Which of these 14 crystals that contain iron has a density of 11.77 g/cm³? We accept anything within 0.20 g/cm³ and check candidates one by one with PBEsol calculations in VASP 6.6.1.

For every candidate we already know the mean atomic mass, listed below.

\begin{tabular}{lr}
\hline
candidate & mean atomic mass (u) \\
\hline
SrLaTiFeO6 (F-43m) & 42.62 \\
FePd3 (Pmmm) & 93.78 \\
FeCo2Pt (Pmmm) & 92.20 \\
Cr3GaFe3Bi (Pm) & 75.28 \\
MnFePd2 (Pmmm) & 80.91 \\
FeRuBi2O6 (P4/mmm) & 67.09 \\
Mn3FeCo4P4 (Pm) & 48.36 \\
Fe3Ni8Pt (C2/m) & 69.35 \\
FeCo2NiB4 (Pm) & 34.46 \\
NbFePb2O6 (P4/mmm) & 65.91 \\
FeCo2Ni4 (R-3m) & 58.35 \\
MnFePd5Pt (Pmmm) & 104.75 \\
Fe2Co4AgSi (R-3m) & 60.42 \\
ZnFe2O4 (spinel) & 34.44 \\
\hline
\end{tabular}

For crystals that contain iron, earlier results suggest that a higher mean atomic mass mostly goes with a higher density. That tells us which candidate to try. First up is MnFePd2, with a density of 9.96 g/cm³. This is below the target. The next crystal is MnFePd5Pt, whose mean atomic mass of 104.75 u is higher. It gives 12.28 g/cm³. From the last two results, a straight line says we need a mean atomic mass of roughly 99.51 u. Among the remaining crystals, FePd3 is nearest with 93.78 u. Its result is 11.16 g/cm³. Let's take stock after three runs. Going by the results so far and the rule we used to steer the search, the crystal we want should have a mean atomic mass between 93.78 u and 104.75 u. None of the candidates we haven't tried yet falls in that window, so the search ends here without a match. The closest we got was MnFePd5Pt, at 12.28 g/cm³.